### A search among crystals of space group Cm for a chosen longitudinal speed of sound

The task is to find, among 8 crystals of space group Cm, one with a longitudinal speed of sound of 6.2 km/s, within 0.1 km/s. Candidates are calculated one after another with SevenNet-l3i5 in SevenNet. From earlier calculations we already know the volume per atom of every candidate, as the following table shows.

| candidate | volume per atom (Å³) |
|---|---|
| Sc4Al3GaIn2N10 | 10.76 |
| Hf6CoNi3Si6 | 15.28 |
| Al2GaCd3Bi3Te3 | 34.97 |
| Ga4InSb5 | 30.93 |
| Si5Ge6Pb | 23.45 |
| HfIn2SiO7 | 14.00 |
| Zn3Cd2Te3Se2 | 29.59 |
| Ba2SrTi3O9 | 13.15 |

Earlier results for crystals of space group Cm show that those with a larger volume per atom mostly have a lower longitudinal speed of sound, and we use this to guide the choice.

First, Al2GaCd3Bi3Te3 is calculated, with a result of 2.9 km/s. The value is too low. Hf6CoNi3Si6, whose volume per atom is smaller at 15.28 Å³, comes next and gives 5.1 km/s. Because the last result is too low, the next choice is Sc4Al3GaIn2N10, a crystal with a smaller volume per atom (10.76 Å³). It gives 7.7 km/s. From a straight line through the two most recent results, the target corresponds to a volume per atom of about 13.37 Å³. The closest remaining crystal is Ba2SrTi3O9 (13.15 Å³), with a result of 5.3 km/s. After four runs, we stop the search without having found the crystal we were looking for. The rule we followed, together with the values obtained so far, places the wanted volume per atom between 10.76 Å³ and 13.15 Å³. No candidate left on the list lies in that interval. The nearest value we obtained was 5.3 km/s, for Ba2SrTi3O9.